# Selection from crystals that contain indium by effective hole mass

Which of 9 crystals that contain indium has an effective hole mass of 2.7 mₑ, within 0.1 mₑ? The effective hole mass is calculated for one candidate at a time with r2SCAN in VASP 6.6.1. The minimum direct gap of each candidate is known from previous calculations:

```
candidate	minimum direct gap (eV)
Al2Ga2InAs5 (R3m)	0.7
MgIn4CdSe8 (F-43m)	1.1
Al4In2As3P3 (Cm)	2.1
Ba4Y2ScInSe10 (Cm)	1.9
LiInSe2 (P-4m2)	1.7
InSiCN (P3m1)	1.9
Al2Ga2InSb5 (Cm)	0.8
GaIn4P5 (R3m)	0.9
Sc3InO6 (Cm)	4.3
```

Trend from earlier results, limited to crystals that contain indium: larger minimum direct gap, mostly larger effective hole mass. Candidates are picked accordingly.

The search starts with Ba4Y2ScInSe10, which gives 0.5 mₑ. This is too low, so the next candidate has a larger minimum direct gap: Sc3InO6, with 4.3 eV. It gives 2.7 mₑ. This crystal meets the criterion, so no further candidates are checked.